A target minimum direct gap among crystals that contain lithium

Which of these 12 crystals that contain lithium has a minimum direct gap of 1.6 eV, give or take 0.1 eV? We go through them one by one, computing the minimum direct gap with PBEsol+D3 in GPAW. Before any of this, the structures had been relaxed with a different method, PBE. To guide the choice, this is the mean atomic mass of every candidate, already known:

```
candidate     structure  mean atomic mass (u)
Li2O       antifluorite                  10.0
Li5AuCl6             R3                  37.0
LiAlO2         P4_12_12                  16.5
LiAuTe             Fddd                 110.5
LiI            wurtzite                  66.9
LiO            P6_3/mmc                  11.5
LiBeSb         P6_3/mmc                  45.9
LiC                Immm                   9.5
LiBeAs         P6_3/mmc                  30.3
LiBO2             I-42d                  12.4
LiBeBi         P6_3/mmc                  75.0
LiBiO3             R-3c                  52.8
```

Earlier results for crystals that contain lithium show that a higher mean atomic mass mostly goes with a smaller minimum direct gap, and we use that to pick the next candidate.

First up is LiBO2, which gives 7.4 eV.

We're above the target, so we pick LiAuTe, whose mean atomic mass of 110.5 u is higher. That gives 1.6 eV.

So this is the crystal we were looking for.